Tuning the band gap of ZrHfO4 (P-4m2) through the biaxial strain in the (001) plane

To find the biaxial strain in the (001) plane at which ZrHfO4 (P-4m2) has a band gap of 4.370 eV, within 0.005 eV, a series of PBEsol calculations was run in Quantum ESPRESSO 7.5. Only the settings -2.25, -1.5, -0.75 and 0 % were available for the runs.

The first run, at -0.75 %, gives 4.301 eV. The first value lies below the target, but with only one point the direction is unclear. A second run at 0 % gives 4.267 eV. A linear estimate from the last two results places the target near -2.27 %, so the next run is at -2.25 %, the closest available setting. It yields 4.372 eV. That value is close enough to the target of 4.370 eV, and no further runs are needed.